We seek the share of Ru replaced by Ir at which Ru (hcp) has a lattice parameter b of 4.667 Å, to within 0.003 Å, and determine it with PET-OMAD-S calculations in UPET. For this question the available settings are 0, 25, 50, 75 and 100 %, and the answer must be drawn from among them.

A first calculation at 75 % yields 4.689 Å. Since the value is too high and a single run gives no direction, a further run follows at 25 %. It gives 4.675 Å. Continuing in the same direction to 0 %, since the last step fell short, we find 4.661 Å. Between the results for 0 % and 25 %, which are neighbours among the available settings, lies the target of 4.667 Å. Neither result falls within the tolerance, so no setting satisfies the search. The nearer is 0 %, giving 4.661 Å, and a straight line between the two results would reach the target at about 11 %.